# Lattice parameter a of ScCu (CsCl type) as a function of share of Cu replaced by Al

Sought here is the share of Cu replaced by Al at which ScCu (CsCl type) attains a lattice parameter a of 3.236 Å, within 0.007 Å, as calculated with r2SCAN in the unnamed code. Calculations can only be run at 0, 25, 50, 75 and 100 %.

The first run, at 50 %, gives 3.325 Å. With the value above the target and only one run so far, a second run at 0 % is needed. It yields 3.236 Å. This lies within the tolerance, and the search ends here.